The task is to find the share of P replaced by As at which Mg3P2 (Pn-3m) has a formation energy of -0.500 eV/atom, to within 0.002 eV/atom, using calculations with PW91 in GPAW. Only 0, 25, 50, 75 and 100 % are available as settings for the runs, and any answer must be chosen from among them.

We begin with a run at 75 %, which gives -0.510 eV/atom.

This is too low, and from a single run we cannot tell which way to go, so we make a second run at 50 %. It gives -0.521 eV/atom.

A straight line through the last two runs reaches the target at about 98 %. The nearest available setting is 100 %, and it gives -0.499 eV/atom.

Since the value now falls within the tolerance, no further runs are needed, and the search finishes after three runs.